**Crystals that contain potassium screened for band gap**

We calculate the band gap of 12 crystals that contain potassium one after the other with LDA in VASP, until a value lies within 0.2 eV of 3.5 eV. Lattice parameters and atomic positions were fixed at the values from an r2SCAN relaxation. The mean atomic mass of each candidate, known beforehand, is listed here.

```
candidate  structure  mean atomic mass (u)
KLaHf2O6        Amm2                  63.1
KAgBr2         P-3m1                  76.7
K4CdAsP          R3m                  53.5
K3SiH7        P4/mbm                  13.9
K4ZnAsP          R3m                  46.8
KCSN            Pbcm                  24.3
KNb2BiO6       I-42m                  53.0
K3Mg2CdF9      P-3m1                  30.0
K2TeO3           P-3                  42.3
KZr2AlO6        Amm2                  34.5
K2PbBi3         R-3m                 152.1
CsKGe2Br6         Pm                  79.7
```

Among crystals that contain potassium, a higher mean atomic mass has mostly gone with a smaller band gap in earlier results, and the search uses this as a guide. The search begins with CsKGe2Br6, which gives 2.9 eV. The result falls short of the target. Moving to a lower mean atomic mass, we take KAgBr2 (76.7 u), which gives 2.0 eV. The result for KAgBr2 moved away from the target, against the rule of thumb, so the mean atomic mass is not all that counts. The search continues. To bring the value up, K2TeO3 is chosen for its lower mean atomic mass of 42.3 u. It yields 3.4 eV. This value matches the target of 3.5 eV within the tolerance, so the search ends with this crystal.